Screening crystals that contain indium for a target effective hole mass

The question is which of 8 crystals that contain indium has an effective hole mass of 1.509 mₑ, within 0.040 mₑ. I calculate the effective hole mass for one candidate at a time with PBE in VASP 6.6.1. I took the crystal structures from a previous relaxation with r2SCAN.

For each candidate the minimum direct gap is available from earlier calculations and is listed here.

```
candidate      structure  minimum direct gap (eV)
LuInSi2O7             C2                     3.63
Sr2TaInO6          Fm-3m                     4.27
CsInMoS4           F-43m                     1.30
AlIn3N4               Pc                     0.47
Y2Sc2Ga2InN7        Imm2                     1.18
Lu2Sc2Ga2InN7       Imm2                     1.08
AlInO3          P6_3/mmc                     2.71
YScInN3             I4mm                     0.68
```

Guide for the search: among crystals that contain indium, earlier results show that a larger minimum direct gap mostly comes with a larger effective hole mass. For the first candidate, CsInMoS4, the result is 0.949 mₑ. Since the result falls short of the target, I choose AlInO3, with a larger minimum direct gap of 2.71 eV. It yields 1.481 mₑ. This is the crystal sought. The search is complete.